Finding the right biaxial strain in the (0001) plane for the effective electron mass of MoS2 (P6_3/mmc)

Our aim was to tune the biaxial strain in the (0001) plane until the effective electron mass of MoS2 (P6_3/mmc) came within 0.01 mₑ of 0.50 mₑ. All runs were done in GPAW with PBE+D3(BJ). Our choice was restricted to the settings we could actually run, which were -3, -2, -1 and 0 %.

We started at 0 % and got 0.58 mₑ. The value from the first run, at the extreme setting, was too high. With only one direction left to go, we moved on to -2 %. This run gave 0.51 mₑ. That lies within the tolerance of the target, so no more runs are needed.